At which strain along [001] under uniaxial stress does the volume per atom of SiGe (zinc blende) reach 20.968 Å³, within 0.020 Å³? This is answered with r2SCAN calculations in the unnamed plane-wave code. The calculations are limited to -3.6, -2.4, -1.2 and 0 %, and no other settings are possible.

Run 1 is at 0 %. It gives 21.314 Å³. The value so far is too high. Since stretching a crystal usually gives it more volume, the next setting should lie on the side that corrects this, so the next run uses −1.2 %. It gives 21.193 Å³.

Drawing a straight line through the last two points puts the target near −3.4 %. We run at −3.6 %, the closest setting, and get 20.965 Å³. This is within the tolerance, so the search stops here.